We look for a crystal with an ionisation energy of 7.590 eV, give or take 0.100 eV, among 12 films with (100) faces. Each candidate is calculated in turn with r2SCAN in the unnamed plane-wave code. The candidates and their mean nearest-neighbour distance, as known from earlier calculations, are these:

```
candidate         crystal structure                     film  mean nearest-neighbour distance (Å)
ZrTiO4(100)                    Pmma                    5.8 Å                               1.9175
V2O5(100)                      Pmmn                    8.8 Å                               1.6781
Na4MgTe2Cl2(100)             I4/mmm                    5.9 Å                               2.7462
BaSrCu2O3(100)                    –  13 Å, Sr at the surface                               1.9672
CaLi2SiO4(100)                I-42m                   12.6 Å                               1.7905
LiInO2(100)                I4_1/amd                    6.5 Å                               2.1206
Si2Ge3C(100)                   Imm2                    3.6 Å                               1.9935
InAg2BS4(100)                   I-4                    8.3 Å                               2.1177
Ba2Sr2P2O(100)               I4/mmm                   12.1 Å                               2.7658
PbSbS2Br(100)                  C2/m                    6.8 Å                               2.6362
AlGa2In3P6(100)                  C2                    6.0 Å                               2.3868
AgSbS(100)                     Pnma                   18.5 Å                               2.4608
```

In films with (100) faces, as earlier results show, the ionisation energy mostly decreases as the mean nearest-neighbour distance becomes larger. This served as our guide in the search.

For Ba2Sr2P2O(100), the first candidate, the calculated ionisation energy is 2.248 eV.

The result is below the target. We therefore pick V2O5(100), whose mean nearest-neighbour distance is smaller at 1.6781 Å, and obtain 7.535 eV.

Since this crystal meets the target, we stop here.